This memo tracks a search: for Fe3NiP4 (Pm), what strain along [100] under uniaxial stress brings the density to 6.426 g/cm³ within 0.009 g/cm³? Each run uses PBEsol in GPAW. The choice is restricted to the settings we can actually run, which are -1.5, 0, +1.5 and +3 %.

At -1.5 %, the first result is 6.498 g/cm³. So far the result is too high. We know that stretching a crystal usually lowers its density, so that points to 0 % as the next setting. It gives 6.451 g/cm³.

A straight line through the last two runs reaches the target at about +0.8 %. The nearest available setting is +1.5 %, which gives 6.405 g/cm³. This one does not converge on a setting. The target, 6.426 g/cm³, lies between what 0 % and +1.5 % give, and both are outside the tolerance. +1.5 % comes closest with 6.405 g/cm³. Linear interpolation suggests about +0.8 % would hit it.